The task is to find which of 11 crystals of space group Pm has a formation energy of -0.266 eV/atom, within 0.030 eV/atom. We calculate the formation energy one candidate at a time with PBE+D3(BJ) in GPAW.

For each candidate, the mean nearest-neighbour distance is known from earlier calculations and appears in the following table.

```
candidate    mean nearest-neighbour distance (Å)
AlInSeS                                   2.4767
PdPtTe2SeS                                2.5438
W4Se3S5                                   2.4378
AlB7P2N6                                  1.5927
VWMo2Te8                                  2.7086
GaSbTeSe2                                 2.7403
Nb2W2TeSeS6                               2.4532
ScNbP2I2                                  2.5820
TaInAs2Cl2                                2.5483
ZrVSe2S2                                  2.4585
W3MoTeSe4S3                               2.4722
```

The choice draws on earlier results for crystals of space group Pm: where the mean nearest-neighbour distance is larger, the formation energy is mostly higher as well.

1. The first calculation, for AlInSeS, returns a formation energy of -0.632 eV/atom.
2. Below target. Next comes GaSbTeSe2, with a larger mean nearest-neighbour distance (2.7403 Å), and the result is -0.264 eV/atom.

GaSbTeSe2 returns -0.264 eV/atom and meets the target, which closes the search after two runs.